Calculations with PBEsol in GPAW 26.7.0 determine the biaxial strain in the (0001) plane at which the in-plane stress of In2Ni3PBr (R3m) comes to 2.158 GPa, within 0.300 GPa. The available settings are limited to -2, -1, +1 and +2 %.

The run at +2 % comes first and gives 2.707 GPa. So far the value was too high. The next setting, -1 %, lies on the side indicated by the fact that more stretching needs more tensile stress. Its result was -1.590 GPa.

With the target between the values at -1 % and +2 %, the run at +1 % comes next and gives 1.430 GPa. The target of 2.158 GPa falls between the results of the neighbouring settings +1 % and +2 %. No setting lies between them, and neither result is within the tolerance. +2 % gives the closest value, 2.707 GPa. Linear interpolation estimates the crossing at about +1.6 %.